One of 9 crystals of three elements is to be identified whose band gap comes to 4.07 eV, within 0.10 eV. The candidates are calculated in turn with MGGAC in VASP. All calculations use structures relaxed beforehand with HSE06. For all candidates the mean atomic mass is available in advance. It is listed below.

| candidate | mean atomic mass (u) |
|---|---|
| Ca2HfO4 (I4/mmm) | 46 |
| Li3NbO4 (I-43m) | 22 |
| BaSnO3 (cubic perovskite) | 61 |
| AlAgS2 (P3m1) | 50 |
| YTaO4 (P2/c) | 56 |
| Ga2TeSe2 (P1) | 85 |
| Sc2Ge2O7 (C2/m) | 32 |
| Ge2Bi2Se5 (Cm) | 106 |
| Ca2PbO4 (I4/mmm) | 50 |

The selection relies on a trend found earlier for crystals of three elements: a higher mean atomic mass mostly accompanies a smaller band gap.

The first candidate is Sc2Ge2O7, whose band gap comes out as 5.48 eV.

The value lies above the target. Choosing a higher mean atomic mass, the next candidate is YTaO4 at 56 u, giving 4.80 eV.

A linear estimate from the last two results puts the target near a mean atomic mass of 82 u. The closest remaining candidate is Ga2TeSe2, with 85 u, which yields 2.19 eV.

Joining the two most recent results by a straight line indicates a mean atomic mass of about 64 u. Among those left, BaSnO3 (61 u) lies nearest and gives 2.31 eV.

The four runs made did not yield the wanted crystal. Its mean atomic mass is expected to lie between 56 u and 61 u, an estimate based on the results so far and on the rule that directed the search. Every untried candidate lies outside this interval. The closest value obtained was 4.80 eV, for YTaO4.